## Tuning the density of NbP (I4_1md) by share of P replaced by As

This brief looks for the share of P replaced by As at which NbP (I4_1md) has a density of 7.9 g/cm³, to within 0.1 g/cm³. The calculations use PBE and are run with VASP 6.6.1. For reference, the available settings are 0, 25, 62.5, 87.5 and 100 %, and no others.

The search starts at 87.5 %, with a result of 7.7 g/cm³. With the value too low and only one point so far, we add a run at 25 %, which gives 6.8 g/cm³. The last step went the wrong way, so the next run is at 100 %, on the other side. It gives 7.9 g/cm³. This falls within the tolerance, so the search is complete.

Below, the runs described in this text are set out in the order they were done.

| share replaced (%) | density (g/cm³) |
|---|---|
| 87.5 | 7.7 |
| 25 | 6.8 |
| 100 | 7.9 |